For BaSrTi2O6 (Fm-3m), the strain along [001] under uniaxial stress is varied until the volume per atom reaches 12.611 Å³ within 0.007 Å³. All runs use CHGNet 0.3.0 in the chgnet package. Calculations can be performed at -3, -2, -1 and 0 % only.

A first calculation at 0 % gives 12.703 Å³. The current value is too high. Since stretching a crystal usually gives it more volume, the next run uses -1 %, which gives 12.655 Å³. From the last two runs, a linear estimate places the target at about -1.9 %. At -2 %, the nearest setting available, the result is 12.607 Å³. That lies within the tolerance, which ends the search.